## Which of the crystals that contain lead reaches a target volume per atom

The question is which of 12 crystals that contain lead has a volume per atom of 20.241 Å³, to within 0.600 Å³. We answer it with PET-MAD-S 1.6 calculations in UPET, one candidate at a time.

We list the known mean atomic mass of all candidates below.

| candidate | structure | mean atomic mass (u) |
|---|---|---|
| Cd3PbTe2Se2 | R3m | 119.70 |
| Si4Ge4PbC | Cm | 62.21 |
| PbSnS2 | Cm | 97.51 |
| PbBIF4 | F-43m | 60.13 |
| LaNbAlPbO6 | F-43m | 56.20 |
| SrSnPb2 | P4/mmm | 155.18 |
| Pb6Te2SeS3 | C2/m | 139.46 |
| Zn2PbSeS2 | P3m1 | 80.18 |
| Pb4TeSeS2 | P2/m | 137.44 |
| SiSnPb | Cm | 118.00 |
| LiCuHgPbTe4 | I-4 | 123.58 |
| CdSnPbSe3 | P3m1 | 112.54 |

The choice follows a trend from earlier results for crystals that contain lead: those with a higher mean atomic mass mostly show a larger volume per atom. We start with Pb4TeSeS2, whose volume per atom comes out at 29.496 Å³. To bring the value down, we select PbSnS2, whose mean atomic mass of 97.51 u is lower, and obtain 25.925 Å³. Since the result is too high, the next candidate has a lower mean atomic mass. For Si4Ge4PbC (62.21 u), we obtain 20.156 Å³. The result identifies this crystal as the one sought.